**Crystals that contain cadmium: selection by formation energy**

Among 10 crystals that contain cadmium, a crystal with a formation energy of -0.3733 eV/atom, to within 0.0300 eV/atom, was sought. Candidates were calculated one after another with PBE+D3, using CP2K. Previously calculated values of the mean nearest-neighbour distance for the candidates were as follows.

| candidate | mean nearest-neighbour distance (Å) |
|---|---|
| Al5Cd (P2/m) | 2.812 |
| Cd7HgTe2Se6 (Amm2) | 2.682 |
| CdSnN2 (P-4m2) | 2.153 |
| MgCd2Te3 (I-4m2) | 2.821 |
| ZnCd4Te5 (Imm2) | 2.762 |
| Cd2CuSnO4 (P4mm) | 2.139 |
| MgZn3Cd2O6 (Cm) | 2.029 |
| CdPbTe2 (P3m1) | 2.906 |
| CdHg2Te3 (I-4m2) | 2.841 |
| Zn4CdTeS4 (R3m) | 2.398 |

Earlier results for crystals that contain cadmium showed that those with a larger mean nearest-neighbour distance mostly had a higher formation energy, and this guided the choice of candidates. The search began with ZnCd4Te5, which gave a formation energy of -0.5370 eV/atom. As the value fell short of the target, the next candidate was CdPbTe2, whose mean nearest-neighbour distance was larger at 2.906 Å. The result was -0.3768 eV/atom. This result identified the crystal that had been sought, after two runs.